At what pressure does the minimum optical phonon frequency of MoTeS (R3m) come to 149.46 cm⁻¹, within 1.00 cm⁻¹? This is settled by calculations with UPET 0.3.1 using PET-OMAD-S+D3(BJ). In practice this question can only be addressed at 0, 1, 2 and 4 GPa, since these are the only settings at which runs are possible.

A calculation at 0 GPa provides the starting value of 170.63 cm⁻¹. A value that is too high at the very end of the range leaves only the settings on one side to be tried, and the search accordingly moved to 2 GPa, where the result was 166.51 cm⁻¹.

Continuing in the same direction, the next run at 4 GPa returns 149.22 cm⁻¹. As this result falls within the tolerance around the target of 149.46 cm⁻¹, the search stopped at this point.